Our goal is a crystal with a defect formation energy of 0.92 eV, within 0.08 eV, among 11 lead vacancies. With MACE-MPA-0 in MACE, we calculate one candidate at a time until we find one. For every candidate the outward shift of the neighbours is known from earlier calculations, and the table below summarises these values.

| candidate | crystal structure | defect | mean outward shift of neighbours (Å) |
|---|---|---|---|
| Mg4PbAs2P2 | P4/mmm | Pb vacancy, cell of 35 atoms | 0.17 |
| Ba3HfPb2O9 | P4/mmm | Pb vacancy, cell of 29 atoms | 0.06 |
| SnPbTe2 | C2/m | Pb vacancy, cell of 31 atoms | 0.00 |
| Au4PbBi | F-43m | Pb vacancy, cell of 23 atoms | −0.06 |
| SiPbTeC | – | Pb vacancy, sheet, cell of 35 atoms | 0.31 |
| CaRuPb2O6 | R-3 | Pb vacancy, cell of 29 atoms | 0.18 |
| Ge3SnPb2 | I-4m2 | Pb vacancy, cell of 29 atoms | −0.64 |
| CdPbTe2 | R-3m | Pb vacancy, cell of 27 atoms | 0.09 |
| Pd3Pb2S2 | R-3m | Pb vacancy (8-fold site), cell of 27 atoms | 0.03 |
| Li3Pb | Fm-3m | Pb vacancy, cell of 31 atoms | 0.01 |
| GePbC2 | P3m1 | Pb vacancy (site 1 of 2), cell of 31 atoms | 0.11 |

We can guide the search with a trend seen in earlier results for lead vacancies: where the outward shift of the neighbours is larger, the defect formation energy is mostly higher as well.

We start with the Pb vacancy in Ba3HfPb2O9, whose defect formation energy comes out as 7.24 eV. Since we are above the target, the next candidate should have a smaller outward shift of the neighbours. We choose the Pb vacancy in Ge3SnPb2, whose outward shift of the neighbours is −0.64 Å, and get 0.96 eV. The Pb vacancy in Ge3SnPb2 meets the target of 0.92 eV with 0.96 eV, after two runs.